# Ta2WMo3C6 (Cm): strain along [001] under uniaxial stress required for a given mean nearest-neighbour distance

Problem: at which strain along [001] under uniaxial stress does the mean nearest-neighbour distance of Ta2WMo3C6 (Cm) reach 2.1436 Å, within 0.0010 Å? Calculations with PBE in Quantum ESPRESSO 7.5 answer this. Only the following settings are available for calculation: 0, +1.5, +3 and +4.5 %.

Starting at +4.5 % gives 2.1360 Å. The first run lies at a limit of the range, and its result is too low. Only one direction is left. The run at +1.5 % gives 2.1504 Å. The linear estimate from the last two runs is about +2.9 %. The next run is at the nearest setting, +3 %, and gives 2.1435 Å. The tolerance is met, so no further run is needed.

For reference, the runs are tabulated here in the order in which they were carried out.

| strain (%) | mean nearest-neighbour distance (Å) |
|---|---|
| 4.5 | 2.1360 |
| 1.5 | 2.1504 |
| 3 | 2.1435 |